**Finding a crystal with a given estimated Vickers hardness among crystals that contain antimony**

This record follows a search through 15 crystals that contain antimony for an estimated Vickers hardness of 4.3 GPa, within 0.1 GPa. Each candidate is calculated in turn with PET-MAD-S 1.6, using UPET 0.3.1.

We already have the formation energy of every candidate from earlier calculations. These values are:

| candidate | structure | formation energy (eV/atom) |
|---|---|---|
| AlGa2InSb4 | Ima2 | -0.2279 |
| In5SbAsP3 | R3m | -0.3168 |
| Al4SbP3 | P-43m | -0.5463 |
| Al2Ga2SbAs3 | R3m | -0.4472 |
| Ga4Sb2AsP | P3m1 | -0.2892 |
| AlGa3Sb3P | Pmm2 | -0.2852 |
| Al6Sb2As3P | P31m | -0.4775 |
| Ga6Sb4AsP | Cm | -0.2895 |
| Al2BSbP2 | P3m1 | -0.3562 |
| Ga4SbAsP2 | Pmm2 | -0.3831 |
| Al5SbAsP3 | R3m | -0.5689 |
| AlGa3SbAs3 | Pmm2 | -0.4174 |
| AlIn3Sb2As2 | R3m | -0.3014 |
| GaSb | zinc blende | -0.2381 |
| Ga7Sb5As2 | R3m | -0.2721 |

In earlier results for crystals that contain antimony, the estimated Vickers hardness was mostly lower when the formation energy was higher. The next candidate is chosen with this in mind.

1. We start with Al5SbAsP3. Its estimated Vickers hardness is 6.0 GPa.
2. Since the result exceeds the target, the next choice is AlGa3SbAs3, whose formation energy of -0.4174 eV/atom is higher. It yields 5.8 GPa.
3. The result lies above the target, so the search moves to a higher formation energy. Ga7Sb5As2, at -0.2721 eV/atom, gives 4.9 GPa.
4. The value is too high, which points to a higher formation energy. The next choice, AlGa2InSb4 at -0.2279 eV/atom, yields 3.7 GPa.
5. A straight line through the last two results puts the target at a formation energy of about -0.2500 eV/atom. Of the remaining candidates, GaSb comes nearest (-0.2381 eV/atom), and it gives 4.3 GPa.

The search therefore ends with this crystal.